The search concerned 11 crystals that contain selenium. A band gap of 1.7 eV, with a tolerance of 0.1 eV, was to be found, and the candidates were calculated one at a time at the LDA level with GPAW 26.7.0. All structures had been relaxed previously, using r2SCAN. Known values of the mean atomic mass for the candidates are listed as follows.

| candidate | mean atomic mass (u) |
|---|---|
| HfSiSe (P4/nmm) | 95.18 |
| Zn3CdSe4 (Pmm2) | 78.05 |
| ZnSe (NiAs type) | 72.18 |
| SeO3 (R-3c) | 31.74 |
| Pd2Bi2TeSe (P2_1) | 139.56 |
| Ca2SeS (R-3m) | 47.80 |
| MgSe (zinc blende) | 51.64 |
| Zn6Te5Se (Cmmm) | 92.44 |
| LiAl3As2Se2 (P-4m2) | 49.46 |
| AlGaAg2Se4 (I-4) | 78.54 |
| Al2Se3 (Cc) | 58.18 |

Since, for crystals that contain selenium, a higher mean atomic mass has mostly been accompanied by a smaller band gap in earlier results, candidates are chosen with this in view. The search was started with AlGaAg2Se4. Its band gap was found to be 0.6 eV. The value falls short of the target. Accordingly, Ca2SeS, whose mean atomic mass is lower at 47.80 u, was calculated next and yielded 2.0 eV. A linear estimate from the last two results placed the target at a mean atomic mass of about 54.39 u. The nearest candidate left was MgSe (51.64 u), which gave 2.4 eV. For MgSe, the deviation from the target increased, in contradiction to the rule of thumb. Factors other than the mean atomic mass must contribute, and further candidates were considered. A result above the target was obtained, so ZnSe was selected, having a higher mean atomic mass of 72.18 u. The calculation gave 0.0 eV. Drawing a straight line through the previous two results pointed to a mean atomic mass of about 57.63 u. Among those left, Al2Se3 (58.18 u) was closest. Its result was 1.7 eV. This crystal meets the tolerance and is recorded as the result of the search, which required five runs.